### Fe3CoNi4Pd4 (Pmm2): setting the in-plane stress by varying the biaxial strain in the (001) plane

For Fe3CoNi4Pd4 (Pmm2), the biaxial strain in the (001) plane is sought at which the in-plane stress comes to 1.6 GPa (within 0.2 GPa). Calculations with EAM in LAMMPS were used for this. The available settings are limited to -1.6, -0.8, +0.8 and +1.6 %.

The first run, at −1.6 %, gives −2.5 GPa. The value so far is too low. Since more stretching needs more tensile stress, the next run uses −0.8 %, which gives −1.1 GPa.

A linear estimate from the last two runs puts the target at about +0.74 %. The closest setting available, +0.8 %, was used and gives 1.0 GPa. A straight line through the last two runs reaches the target at about +1.26 %. The nearest available setting is +1.6 %, which gives 1.7 GPa. That lies within the tolerance, and no further runs were needed.